Question: at which share of Ge replaced by C does the mean nearest-neighbour distance of SiGe (zinc blende) reach 2.14 Å, within 0.03 Å? Calculations with PBEsol in CP2K answer it. The set of possible settings is fixed. It consists of 0, 25, 50, 75 and 100 %.

The search begins at 50 %, with a result of 2.07 Å. This is too low. One run does not show the direction. A second run at 0 % gives 2.42 Å. The target falls between the runs at 0 % and 50 %. Next: 25 %, with 2.16 Å. That meets the tolerance, and the search stops after three runs. The runs, interpolated, place exactly 2.14 Å near 30.6 %.